### Finding the thickness of a film with (100) faces at which Ag3AsS4 (Pmn2_1) reaches a target minimum direct gap

The aim is to find the thickness of a film with (100) faces at which Ag3AsS4 (Pmn2_1) has a minimum direct gap of 2.19 eV, within 0.03 eV. Each run is an HSE06 calculation in the unnamed code. The choice of setting is restricted to 3.9, 7.7, 11.6 and 15.5 Å.

The search begins at 3.9 Å, which gives 2.72 eV. Because the first run sat at the edge of the range and its value was too high, the search can only move in one direction. 7.7 Å is next and yields 2.68 eV.

Not yet far enough. The search continues to 15.5 Å, where the result is 2.17 eV. This matches the target within tolerance. Three runs in total.